**Setting the density of MgF2 (rutile) by variation of share of Mg replaced by Ca**

This entry records a search for the share of Mg replaced by Ca at which MgF2 (rutile) has a density of 3.025 g/cm³, to within 0.020 g/cm³. All runs use PBE in Quantum ESPRESSO. It should be recorded that runs were possible at 0, 25, 50, 75 and 100 % and at no other settings.

At 75 %, the result was 2.727 g/cm³. The value falls short of the target, and one run alone does not indicate the direction. A second run at 50 % gave 2.812 g/cm³. The direction was correct but the step too small. Continuing to 0 % gave 3.031 g/cm³. This result falls within the accepted tolerance around the target of 3.025 g/cm³. No further setting was tested. For a result of exactly 3.025 g/cm³, interpolation between the runs indicates about 1.4 %.